We want the share of Ca replaced by Ag at which Ca (fcc) has a density of 8.0 g/cm³, to within 0.5 g/cm³. The runs below use PET-OMAD-S in UPET. Keep in mind that the calculations are available at 0, 25, 50, 75 and 100 % and at no other settings.

Run 1 is at 50 % and yields 5.1 g/cm³. Since the value is too low and one run says nothing about direction, we add a run at 100 %, which yields 10.8 g/cm³.

Fitting a straight line to the last two runs gives about 75 %. The nearest available setting, 75 %, yields 7.7 g/cm³. That meets the target within the tolerance, which ends the search after three runs.

The following table gives each run in turn, in the same order as they were made.

```json
[
  {"share replaced (%)": 50, "density (g/cm³)": 5.1},
  {"share replaced (%)": 100, "density (g/cm³)": 10.8},
  {"share replaced (%)": 75, "density (g/cm³)": 7.7}
]
```